The Young's modulus of crystals of space group P3m1: finding a suitable crystal

In this exercise, the Young's modulus of 10 crystals of space group P3m1 is calculated candidate by candidate with PET-OMat-S in UPET 0.3.1, until one is found at 135.78 GPa within 10.00 GPa.

Earlier work has established the mean nearest-neighbour distance of all candidates. The values are as follows.

| candidate | mean nearest-neighbour distance (Å) |
|---|---|
| Ni5Pt3Si4 | 2.358 |
| Mg6TeS5 | 2.490 |
| NbWMo2Si2C2 | 2.302 |
| MgCd2HgS4 | 2.536 |
| ZrHfVN3 | 2.187 |
| NiIrRu | 2.604 |
| Al2CS | 2.047 |
| AgAuSn2 | 2.848 |
| MgCdHgSe3 | 2.649 |
| In2AuPd2 | 2.723 |

The choice is guided by a tendency seen in earlier results for crystals of space group P3m1: a larger mean nearest-neighbour distance mostly goes with a lower Young's modulus.

1. We begin with ZrHfVN3, for which the calculation gives 332.15 GPa.
2. The value lies above the target, which points to a crystal with a larger mean nearest-neighbour distance. For MgCd2HgS4, with 2.536 Å, the result is 46.25 GPa.
3. From a linear estimate based on the last two results, the target should lie at a mean nearest-neighbour distance of about 2.427 Å. The nearest candidate left is Mg6TeS5 (2.490 Å), which gives 44.97 GPa.
4. The result for Mg6TeS5 has moved away from the target, contrary to the rule of thumb. Evidently the mean nearest-neighbour distance is not all that determines the outcome. The search continues. Since the value is too low, the next candidate should have a smaller mean nearest-neighbour distance. We choose NbWMo2Si2C2 (2.302 Å), which gives 297.67 GPa.
5. A linear estimate from the last two results places the target near a mean nearest-neighbour distance of 2.422 Å. The closest remaining candidate is Ni5Pt3Si4, with 2.358 Å. It yields 139.84 GPa.

This meets the requirement, and the search is complete after five runs.